The task is to find the share of P replaced by As at which the density of InP (zinc blende) reaches 4.7 g/cm³, within 0.1 g/cm³. This is determined by calculations with PET-OMat-S+D3(BJ) in UPET. Permitted settings for the runs: 0, 25, 50, 75 and 100 %.

The search starts at 100 %, with a result of 5.5 g/cm³.

Starting from an end setting gave a result that is too high. The search therefore proceeds in the one direction left open, to 75 %, where the result is 5.3 g/cm³.

A straight line through the last two points meets the target at about 0 %, so the next run is at 0 %, the nearest available setting. It gives 4.7 g/cm³.

The result is within the tolerance, so no further runs are needed. Total: three runs.